For GaP (wurtzite), I'm looking for the pressure that gives a change in volume per atom of -0.796 % ± 0.100 %, using PBEsol in VASP 6.6.1. The runs are limited to the following settings: 0.5, 1, 1.5 and 2 GPa.

At 0.5 GPa the result is -0.577 %.

First run: an extreme setting, and the value is too high. There is nothing further out in that direction, so the search moves the other way. 1 GPa gives -1.135 %. Between 0.5 GPa and 1 GPa there is no other setting, and the target of -0.796 % sits between their results. Neither is within the tolerance. The nearer one is 0.5 GPa, giving -0.577 %. Drawing a straight line between the two gives about 0.70 GPa for the target.